Selecting a crystal by effective electron mass among crystals of three elements

The aim is to find, among 8 crystals of three elements, one with an effective electron mass of 0.488 mₑ, within 0.040 mₑ. Candidates are calculated one at a time with PBE in GPAW 26.7.0. The crystal structures had been relaxed with rev-vdW-DF2 before these calculations.

Values of the band gap from earlier calculations are collected below for all candidates.

| candidate | structure | band gap (eV) |
|---|---|---|
| LiBiO2 | P4mm | 1.519 |
| Ge3SnBr8 | P-6m2 | 1.713 |
| Ge2Sb2S5 | P-3m1 | 0.375 |
| Al2PN | P-6m2 | 0.408 |
| Ge3SnCl8 | P-6m2 | 2.018 |
| WMoTe4 | P-6m2 | 0.738 |
| CdGe2Br6 | P-3m1 | 2.188 |
| Ge3SnI8 | P-6m2 | 1.310 |

The choice is guided by earlier results for crystals of three elements: those with a larger band gap mostly have a larger effective electron mass.

The first candidate is Ge3SnI8, with an effective electron mass of 0.894 mₑ. Since the result is too high, WMoTe4 is chosen for its smaller band gap (0.738 eV). It gives 0.464 mₑ. This is within the tolerance of the target, so this crystal is the one sought.